We look for the biaxial strain in the (11-20) plane that brings the density of In5Sb3P2 (R3m) to 5.492 g/cm³, to within 0.007 g/cm³, with PET-MAD-S 1.6+D3(BJ) calculations run in UPET. Only -2.25, -1.5, -0.75 and 0 % are available as settings for the runs.

At -1.5 %, the first result is 5.540 g/cm³. The current result is too high. Because stretching a crystal usually lowers its density, the step goes to -0.75 %. It gives 5.491 g/cm³. The result is close enough to 5.492 g/cm³, and the search ends here. Between the runs, interpolation gives about -0.765 % for a value of exactly 5.492 g/cm³.